To find which of 12 crystals that contain silver comes within 5 GPa of a bulk modulus of 188 GPa, I ran PBEsol in VASP 6.6.1 for one candidate at a time. Below is the formation energy of each candidate, taken from earlier calculations.

\begin{tabular}{lrr}
\hline
candidate & structure & formation energy (eV/atom) \\
\hline
Ag3Ir & Cu3Au type & 0.4147 \\
Co3Ag & Cu3Au type & 0.3609 \\
CuAg & Pmmn & 0.1185 \\
Mg4Ni3AgSb4 & P-43m & -0.3856 \\
Ag3SbTe4 & Pm-3m & 0.0782 \\
NiCu2Ag & P4/mmm & 0.1275 \\
Cu2AgRh & P4/mmm & 0.1135 \\
Mg2GaAgSe4 & I-42m & -0.8089 \\
Mg4AgPd3Sb4 & P-43m & -0.5444 \\
AlGaAg2Se4 & I-4 & -0.4917 \\
Li2AgN & P4/mmm & -0.1461 \\
GaAg2BiO4 & P-3m1 & -0.9036 \\
\hline
\end{tabular}

The choice of candidates rests on earlier results for crystals that contain silver: those with a higher formation energy mostly have a higher bulk modulus.

For Mg4AgPd3Sb4, the first candidate, the result is 83 GPa. Below the target. Co3Ag has a higher formation energy, 0.3609 eV/atom, and gives 189 GPa. So the answer is Co3Ag: its value of 189 GPa is close enough to 188 GPa.